### Target effective hole mass for Ta3VO10 (Pm) and the pressure that gets there

For Ta3VO10 (Pm), at which pressure does the effective hole mass come to 2.15 mₑ within 0.03 mₑ? This is settled by optB88-vdW+U calculations in VASP 6.6.1. These runs used structures relaxed previously with r2SCAN. Worth bearing in mind that runs are limited to 0, 5, 10, 15 and 20 GPa.

At 10 GPa the calculation returns 2.55 mₑ.
That is too high, and one run does not show which way to go, so a second run is made at 0 GPa. It gives 2.94 mₑ.
By a linear estimate the target sits at about 20.3 GPa, so the next run is at the nearest available setting, 20 GPa. Result: 2.14 mₑ.
That meets the target: 20 GPa, with 2.14 mₑ, after three runs in all.